This part searches for a value of the thickness of a film with (001) faces that brings the mean nearest-neighbour distance of RbF (rock salt) to 2.7875 Å. Results within 0.0030 Å count as a match. The method is r2SCAN, and the program is the unnamed code. The set of possible settings is 5.7, 11.5, 17.2 and 23 Å, and no others can be run.

A first run is made at 5.7 Å. It gives 2.7344 Å.

The first result, taken at the outermost setting, was under the target. The search can only move one way from there, so 17.2 Å followed, giving 2.7891 Å. The result matches 2.7875 Å within the tolerance. So the search stops after two runs.